We looked among 8 crystals of space group Imma for one whose formation energy came to -1.36 eV/atom, within 0.04 eV/atom, calculating one candidate after another with rev-vdW-DF2 in VASP 6.6.1.

Below are the candidates together with their volume per atom, as found in earlier calculations.

```
candidate  volume per atom (Å³)
CdSnO2                     17.4
GeSnO2                     16.2
ZnSnS2                     24.2
ZnSnSe2                    26.9
MgSnO2                     16.9
ZnSnO2                     17.3
CuSnO2                     17.1
SnPb3O4                    19.9
```

Earlier results for crystals of space group Imma showed that those with a larger volume per atom mostly had a higher formation energy, and this guided the choice. First came CdSnO2, and its formation energy turned out to be -1.14 eV/atom. Since the value was above the target, GeSnO2 was tried next, with a smaller volume per atom of 16.2 Å³. The result was -1.34 eV/atom. The match was close enough to -1.36 eV/atom, and the search among the crystals ended with this one.